## Crystals that contain silicon screened for a prescribed Fermi velocity

The aim is to identify which of 11 crystals that contain silicon has a Fermi velocity of 3.41 ×10⁵ m/s within 0.20 ×10⁵ m/s. Candidates are calculated one after another with AM05 in Quantum ESPRESSO. The geometries are those obtained from an earlier relaxation with r2SCAN. The mean atomic mass of each candidate is already known and is listed in the following table.

```
candidate          mean atomic mass (u)
NbSi (Cmmm)                        60.5
ZrSi (Cmmm)                        59.7
BaSi2 (CdI2 type)                  64.5
NbSiC2 (P-4m2)                     36.3
WSiC2 (P-4m2)                      59.0
ZrNbSiC (R3m)                      56.1
HfNbSiC (R3m)                      77.9
HfSi (Cmmm)                       103.3
TaSiC2 (P-4m2)                     58.3
MoSiC2 (P-4m2)                     37.0
TaSi (Cmmm)                       104.5
```

Among crystals that contain silicon, earlier results show that the Fermi velocity is mostly higher where the mean atomic mass is higher. The candidates are chosen with this in mind. A first calculation is made for MoSiC2, yielding 3.78 ×10⁵ m/s. This result is above the target, so a crystal with a lower mean atomic mass is taken next: NbSiC2, whose mean atomic mass is 36.3 u. It gives 3.41 ×10⁵ m/s. The target is thereby met within the tolerance, and this crystal is taken as the one looked for.